The question here: at what biaxial strain in the (010) plane does the density of In5As3P2 (Imm2) reach 5.22 g/cm³, within 0.01 g/cm³? We answer it with PET-MAD-S 1.6 calculations in UPET. In this set of calculations, runs are possible at -1, 0, +1 and +2 % and nowhere in between.

We start at 0 % and get 5.24 g/cm³.

The current value is too high. From physics, stretching a crystal usually lowers its density, so the search moves on to +1 %. The result is 5.17 g/cm³.

So the search ends without a match. Between 0 % and +1 % the result crosses 5.22 g/cm³, yet both results miss the tolerance. We report 0 %, which gives 5.24 g/cm³, as the closest. A linear estimate puts the target at about +0.3 %.